Matching a required minimum direct gap within crystals of space group C2 that contain oxygen

This memo covers a search through 9 crystals of space group C2 that contain oxygen for a minimum direct gap of 3.741 eV, with a tolerance of 0.200 eV. I run LDA calculations in VASP on one candidate at a time. The mean atomic mass is already known for every candidate and is listed below.

```json
[
  {"candidate": "Si2GeO6", "mean atomic mass (u)": 25},
  {"candidate": "TiSi3O8", "mean atomic mass (u)": 22},
  {"candidate": "CO2", "mean atomic mass (u)": 15},
  {"candidate": "ZnGe2SnO7", "mean atomic mass (u)": 40},
  {"candidate": "Si2CO6", "mean atomic mass (u)": 18},
  {"candidate": "SnSiO4", "mean atomic mass (u)": 35},
  {"candidate": "SnO2", "mean atomic mass (u)": 50},
  {"candidate": "MgGe2SnO7", "mean atomic mass (u)": 36},
  {"candidate": "SiO2", "mean atomic mass (u)": 20}
]
```

Earlier results for crystals of space group C2 that contain oxygen show that those with a higher mean atomic mass mostly have a smaller minimum direct gap. This relation guides the choice among the candidates. First run: ZnGe2SnO7, giving 2.186 eV. Since the result is below the target, I picked a crystal with a lower mean atomic mass: Si2GeO6, at 25 u. It gives 4.907 eV. A straight line through the last two points gives a target mean atomic mass of roughly 31 u. Among those left, SnSiO4 is closest at 35 u, and its result is 2.991 eV. After three runs, I have no candidate to propose. The results and the rule I followed point to a mean atomic mass between 25 u and 35 u for the wanted crystal, yet every untried candidate lies outside that range. Of the crystals computed, SnSiO4 came closest, with 2.991 eV.